Screening of crystals that contain germanium by volume per atom

Among 10 crystals that contain germanium, a crystal with a volume per atom of 25.2 Å³, to within 0.7 Å³, was sought. Candidates were calculated one after another with PBE, using VASP 6.6.1. For all candidates, the mean atomic mass was available beforehand. The values are listed below.

```
candidate           mean atomic mass (u)
Si2Ge2SnC (Cm)                        55
SiGe3Pb4 (Pm)                        134
TaGe (zinc blende)                   127
NiPd2PtGe4 (Pm)                       95
SiGe3S8 (C2)                          42
Mn5Ge4Sn3 (I4mm)                      77
HfTiGe2O6 (Fm-3m)                     47
GePbBi2 (P3m1)                       174
ScTaGe3Pb (C2)                       108
MnRuSi2Ge2 (Cmce)                     60
```

The choice of candidates was guided by earlier results for crystals that contain germanium, in which the volume per atom was mostly larger where the mean atomic mass was higher.

ScTaGe3Pb was calculated first, and its volume per atom was found to be 19.2 Å³. As the value fell short of the target, the next candidate was SiGe3Pb4, whose mean atomic mass was higher at 134 u. The result was 32.4 Å³. By a linear estimate from the two latest results, the target corresponds to a mean atomic mass of about 120 u. The closest remaining candidate, TaGe at 127 u, yielded 25.2 Å³. With this result the search was complete, as the crystal met the target.